## Search among crystals of space group Fd-3m that contain oxygen for a wanted lattice parameter a

The question was which of 15 crystals of space group Fd-3m that contain oxygen would give a lattice parameter a of 10.026 Å, with a tolerance of 0.040 Å. Candidates were calculated one after the other with SevenNet-0 in SevenNet.

For all candidates, the mean atomic mass was available in advance, as listed in the following table.

<table>
<tr><th>candidate</th><th>mean atomic mass (u)</th></tr>
<tr><td>Sc2Zr2O7</td><td>35</td></tr>
<tr><td>Pb2As2O7</td><td>61</td></tr>
<tr><td>TiO2</td><td>27</td></tr>
<tr><td>Lu2Ti2O7</td><td>51</td></tr>
<tr><td>Sn2Bi2O7</td><td>70</td></tr>
<tr><td>Y2Hf2O7</td><td>59</td></tr>
<tr><td>Si2Sb2O7</td><td>37</td></tr>
<tr><td>Lu2Zr2O7</td><td>59</td></tr>
<tr><td>Pb2Sb2O7</td><td>70</td></tr>
<tr><td>RbTe2O6</td><td>49</td></tr>
<tr><td>Pb2P2O7</td><td>53</td></tr>
<tr><td>Y2Ge2O7</td><td>40</td></tr>
<tr><td>LiTe2O6</td><td>40</td></tr>
<tr><td>KTe2O6</td><td>43</td></tr>
<tr><td>NaTe2O6</td><td>42</td></tr>
</table>

Among crystals of space group Fd-3m that contain oxygen, earlier results indicated that the lattice parameter a was mostly larger where the mean atomic mass was higher. The search was guided by this. The calculation for the first candidate, Pb2As2O7, gave 10.471 Å. The result was above the target, and we moved to a lower mean atomic mass with Pb2P2O7 (53 u), which gave 10.080 Å. The last two results, joined by a straight line, suggested a mean atomic mass of about 52 u. The next run was therefore for Lu2Ti2O7, at 51 u, and gave 10.041 Å. With this result close enough to 10.026 Å, the search among the crystals was complete.